I looked for the biaxial strain in the (100) plane at which TiAl (P4/mmm) has a strain normal to the plane of -1.040 %, allowing 0.300 % either way, and used MEAM in LAMMPS 22 Jul 2025 for every run. The available settings are -2.4, -1.2, +1.2 and +2.4 %. No runs are possible between or beyond these values.

The search began at +2.4 %, with a result of -2.172 %.

The value so far is too low. Since a crystal that is stretched in a plane usually gets thinner across it, I moved to +1.2 %, which gave -1.171 %.

Since this lies within the tolerance, no further runs were needed. The search took two runs in total.